A screen of crystals of space group R-3m that contain oxygen by density

Among 9 crystals of space group R-3m that contain oxygen, the question is which has a density of 6.9 g/cm³, within 0.1 g/cm³. To answer it, candidates are calculated in turn with MACE-MPA-0+D3(BJ) in MACE 0.3.16. The table below lists each candidate with its mean atomic mass, which is known in advance.

| candidate | mean atomic mass (u) |
|---|---|
| AlGaCu2O4 | 35.97 |
| ScZn2Ga3O8 | 36.63 |
| ZrTiO4 | 33.85 |
| ScAl2CNO | 23.49 |
| AlGaAu2O4 | 69.33 |
| NaCoO2 | 28.48 |
| CuRhO2 | 49.61 |
| AlGaAg2O4 | 47.06 |
| ZrSiO4 | 30.55 |

Earlier data on crystals of space group R-3m that contain oxygen show a tendency that helps here. Those with a higher mean atomic mass mostly also have a higher density, and the next candidate is chosen accordingly. The first calculation, for ZrTiO4, gives a density of 5.5 g/cm³. The value is too low. A higher mean atomic mass should help, so CuRhO2 (49.61 u) is next. Its result is 6.9 g/cm³. The result for CuRhO2, 6.9 g/cm³, meets the target. In total the search needed two runs.